**Selecting from crystals that contain boron by minimum direct gap**

Among 12 crystals that contain boron, we seek one with a minimum direct gap of 6.2 eV (within 0.1 eV). Candidates are calculated singly, with r2SCAN+rVV10 in VASP 6.6.1, until one meets this. The geometries were not relaxed with the method used here but beforehand with PBEsol.

For each candidate we already know the mean atomic mass, as listed below.

```
candidate  structure  mean atomic mass (u)
YAlB2N4         P3m1                  24.2
InBN2         Pmn2_1                  38.4
BPO4              P1                  17.6
GaInB2N4        P3m1                  32.8
AlBP2          P-4m2                  24.9
Ga3BAs4          R3m                  65.0
AlIn2BN4          Pm                  40.4
GaInB2N4          Cm                  32.8
Al2GaBAs4      P-42m                  54.3
ScAlB2N4        P3m1                  18.7
ScBN2            R3m                  20.9
YSc3B2N6          Cm                  27.5
```

Within crystals that contain boron, earlier calculations suggest that a higher mean atomic mass usually comes with a smaller minimum direct gap. That tendency guides which candidate is tried next.

For the first candidate, YSc3B2N6, the minimum direct gap comes out at 2.6 eV. Since the value falls short of the target, the next candidate should have a lower mean atomic mass. This is BPO4, at 17.6 u, which yields 6.2 eV. This crystal is therefore the one we were looking for, and no further candidates need checking.